Among 9 crystals that contain tin, we look for a minimum direct gap of 0.46 eV, give or take 0.02 eV. The candidates are calculated one after another using PW91 in GPAW 26.7.0. All calculations start from structures relaxed earlier with rev-vdW-DF2.

We already have the mean atomic mass for all candidates, as listed below.

```json
[
  {"candidate": "Ge3SnTeSe3 (Pm)", "mean atomic mass (u)": 87.6},
  {"candidate": "ZrPtSnSe6 (R3)", "mean atomic mass (u)": 97.6},
  {"candidate": "GeSnSeS (Pmc2_1)", "mean atomic mass (u)": 75.6},
  {"candidate": "GeSnBi4Te8 (C2/m)", "mean atomic mass (u)": 146.3},
  {"candidate": "Sn3Se5S (P3m1)", "mean atomic mass (u)": 87.0},
  {"candidate": "GeSn7O8 (Cm)", "mean atomic mass (u)": 64.5},
  {"candidate": "Ge2Sn2Se3S (Pm)", "mean atomic mass (u)": 81.5},
  {"candidate": "GeSnO2 (P4/nmm)", "mean atomic mass (u)": 55.8},
  {"candidate": "Sn4TeSe2S (Pm)", "mean atomic mass (u)": 99.1}
]
```

Earlier results for crystals that contain tin show that those with a higher mean atomic mass mostly have a smaller minimum direct gap. We use this to guide the choice.

Our first calculation is for GeSnSeS, and it gives a minimum direct gap of 0.79 eV. That is too high, so the next candidate should have a higher mean atomic mass: Sn4TeSe2S, with 99.1 u. It gives 0.77 eV. We need to come down, so we try a higher mean atomic mass: GeSnBi4Te8 at 146.3 u, which gives 0.46 eV. With this result within the tolerance, we have found our crystal after three runs in total.